Among 16 crystals of space group Pm-3m that contain fluorine, a crystal with a heat capacity at 300 K of 23.65 J/(K·mol of atoms), within 0.10 J/(K·mol of atoms), was sought. The heat capacity at 300 K was calculated for one candidate at a time with PET-OMAD-S in UPET.

Each candidate is listed below with its mean atomic mass, which was available before the search.

| candidate | mean atomic mass (u) |
|---|---|
| Ba3SrF8 | 54.3 |
| CsK3F4 | 40.8 |
| CaCd3F8 | 44.1 |
| K4HF3 | 26.8 |
| Na4HF3 | 18.7 |
| Cs3RbF4 | 70.0 |
| SrCa3F8 | 30.0 |
| BaSr3F8 | 46.0 |
| BaPb3F8 | 75.9 |
| Rb3KF4 | 46.4 |
| RbK3F4 | 34.8 |
| CdPb3F8 | 73.8 |
| Ca3CdF8 | 32.1 |
| Ba3PbF8 | 64.3 |
| CsRb3F4 | 58.2 |
| Sr3CaF8 | 37.9 |

Within crystals of space group Pm-3m that contain fluorine, earlier results link a higher mean atomic mass to a higher heat capacity at 300 K in most cases. The candidates were chosen on this basis.

First, Sr3CaF8 was calculated. The result is 23.25 J/(K·mol of atoms). The value lies below the target. CaCd3F8, whose mean atomic mass is higher at 44.1 u, was calculated next and gives 23.11 J/(K·mol of atoms). The result for CaCd3F8 moved away from the target, contrary to the rule of thumb, so the mean atomic mass alone does not determine the outcome. The search was continued. Since the value falls short of the target, Ba3SrF8 was taken next because of its higher mean atomic mass of 54.3 u. The result is 24.04 J/(K·mol of atoms). Linear estimate: a mean atomic mass of about 50.0 u. Nearest remaining candidate: Rb3KF4, with 46.4 u. Result: 25.07 J/(K·mol of atoms). Rb3KF4 moved the result away from the target. The mean atomic mass thus does not fully govern the outcome, and the search was continued. To lower the result, a candidate with a lower mean atomic mass was selected: BaSr3F8, with 46.0 u. It gives 23.60 J/(K·mol of atoms). This crystal meets the criterion, and the search stops here.